## Selecting a crystal by maximum zone-centre phonon frequency without LO shift from crystals that contain cobalt

Which of 12 crystals that contain cobalt has a maximum zone-centre phonon frequency without LO shift of 234 cm⁻¹, within 6 cm⁻¹? The maximum zone-centre phonon frequency without LO shift is calculated with MACE-MPA-0 in MACE, one candidate at a time. Earlier calculations give the mean nearest-neighbour distance of each candidate:

| candidate | mean nearest-neighbour distance (Å) |
|---|---|
| Co3Cu2 (Immm) | 2.45 |
| CrCoRuSi (F-43m) | 2.51 |
| Co7Pd6Pt (P4/mmm) | 2.66 |
| MnCoNiRu (Pmmm) | 2.56 |
| Ta2Co3Si4 (P-3m1) | 2.34 |
| ZnFeCo2Ni4 (Pmm2) | 2.49 |
| Co3Pt (Cu3Au type) | 2.59 |
| Co3NiPtRu5 (P4mm) | 2.58 |
| Co2NiPdSi8 (C2/m) | 2.33 |
| NbCo (CsCl type) | 2.67 |
| HfCo6Si2Ge4 (P-6m2) | 2.40 |
| CrCo2Ge (Heusler) | 2.49 |

The search is guided by a trend seen in earlier results for crystals that contain cobalt: where the mean nearest-neighbour distance is larger, the maximum zone-centre phonon frequency without LO shift is mostly lower.

Starting with HfCo6Si2Ge4, the result is 385 cm⁻¹.

Too high, so the search moves to a larger mean nearest-neighbour distance. The choice is Co3Pt, with 2.59 Å, which gives 191 cm⁻¹.

A linear estimate from the last two results points to a mean nearest-neighbour distance of about 2.55 Å. The closest remaining candidate is MnCoNiRu, at 2.56 Å, which gives 232 cm⁻¹.

With 232 cm⁻¹, MnCoNiRu meets the target of 234 cm⁻¹ after three runs.